Calculations with PBEsol in VASP were used to find, among 12 crystals of space group C2, one whose minimum direct gap is 3.3 eV, within 0.1 eV. One candidate was calculated at a time.

The candidates are listed below together with their mean atomic mass, known from before.

\begin{tabular}{lr}
\hline
candidate & mean atomic mass (u) \\
\hline
Na8Ti3SnO12 & 27 \\
B3BiO6 & 34 \\
AlCuAs2P2 & 50 \\
Ti2CO6 & 23 \\
Si3PbO8 & 35 \\
SiSnS4 & 46 \\
MgAlInTe2S2 & 69 \\
Sc3InB2N6 & 30 \\
Si3Ge2SnN8 & 33 \\
V2AuSbO7 & 48 \\
Al8Sb4As3P & 60 \\
GePb2O6 & 65 \\
\hline
\end{tabular}

For crystals of space group C2, a higher mean atomic mass has been found in earlier results to go mostly with a smaller minimum direct gap. The choice was guided by this.

First, Si3Ge2SnN8 was calculated, with a result of 2.5 eV.

To bring the result up, Ti2CO6 was taken next, as its mean atomic mass of 23 u is lower. It gave 3.3 eV.

The search ended with Ti2CO6: its value of 3.3 eV meets the target, after two runs.